### Picking a crystal by shear modulus from crystals of space group P-31m that contain oxygen

Target: a shear modulus of 77 GPa (tolerance 3 GPa) among 9 crystals of space group P-31m that contain oxygen. I run SevenNet-0 in SevenNet on one candidate after another. For each candidate the formation energy is already known from earlier calculations, as follows.

| candidate | formation energy (eV/atom) |
|---|---|
| Cu5Pb2O6 | -0.631 |
| Li6TaNb2O6 | -1.766 |
| ThSn2O6 | -2.379 |
| Sn6O | -0.201 |
| PbAs2O6 | -1.314 |
| ZrGe2O6 | -2.229 |
| PbSb2O6 | -1.466 |
| ThHf2O6 | -3.630 |
| ThZr2O6 | -3.468 |

My choice follows earlier results for crystals of space group P-31m that contain oxygen, in which a higher formation energy mostly came with a lower shear modulus.

First candidate: ZrGe2O6. Its shear modulus comes out as 100 GPa. The result is too high. Next is PbAs2O6, with a formation energy of -1.314 eV/atom, which is higher. It gives 49 GPa. The linear estimate from the last two results is a formation energy of roughly -1.816 eV/atom. The closest remaining candidate is Li6TaNb2O6, at -1.766 eV/atom. Result: 78 GPa. It matches 77 GPa within the tolerance, so this is the crystal I wanted.